Question: for which biaxial strain in its plane is the mean nearest-neighbour distance of Ge2PbC3 (single layer) equal to 1.978 Å, within 0.002 Å? I settle it with calculations at the PET-MAD-S 1.6 level in UPET 0.3.1. I can only carry out calculations at 0, +1.2, +2.4 and +4.8 % and at no other setting.

The first run, at 0 %, gives 1.956 Å. +2.4 % is the next setting I try, because the value is too low and stretching a crystal usually moves its atoms apart. It yields 1.978 Å. The result lies within the tolerance, and I end the search.